Which of the point defects in crystals that contain germanium has the wanted maximum gap near the Fermi level

There are 14 point defects in crystals that contain germanium to choose from. We want one whose maximum gap near the Fermi level is 3.906 eV, within 0.100 eV, and we calculate one candidate at a time with PBEsol in VASP 6.6.1.

For every candidate, the distance to the site's neighbours is already known from earlier calculations. Here they are.

```
candidate,crystal structure,defect,mean distance to neighbours (Å)
Si3GeC4,P3m1,8.33% In,2.1233
Si3GeO8,C2/m,11.1% Al,1.8705
GeSnN2,Ima2,"In-doped, cell of 32 atoms",2.2986
GeSiC2,P-4m2,"As-doped, cell of 32 atoms",2.2440
CdGeO3,R-3,12.5% Sb,2.3678
Sc2GeTe4,–,"As-doped, sheet, cell of 28 atoms",2.7919
SiGeO4,Cmmm,"12.5% Ga, −2.25% biaxial strain in the (001) plane",1.9129
Zr3Ge3N8,R3,"Hf-doped, cell of 28 atoms",2.0963
Si3Ge3N8,C2,"S-doped, cell of 28 atoms",2.1877
HfGeO4,Cmmm,"12.5% F, −0.8% biaxial strain in the (010) plane",2.1292
Si14GeSn,P-42m,"Sb-doped, cell of 32 atoms",2.5926
TiGeO4,Cmmm,12.5% In,2.1018
Si2GeO6,C2,25% B,1.4632
GePbTeS,R3m,"Bi-doped, cell of 28 atoms",2.7940
```

In earlier results for point defects in crystals that contain germanium, crystals with a larger distance to the site's neighbours mostly show a smaller maximum gap near the Fermi level. The choice of candidate follows this trend. The first candidate is Si2GeO6 with 25% B, which gives 4.338 eV. Too high. To bring the value down, we move to a larger distance to the site's neighbours. The next candidate is SiGeO4 with 12.5% Ga with 1.9129 Å, and it gives 3.492 eV. The value is below the target. We therefore choose Si3GeO8 with 11.1% Al, which has a smaller distance to the site's neighbours of 1.8705 Å, and obtain 3.900 eV. This crystal meets the target of 3.906 eV. The search took three runs.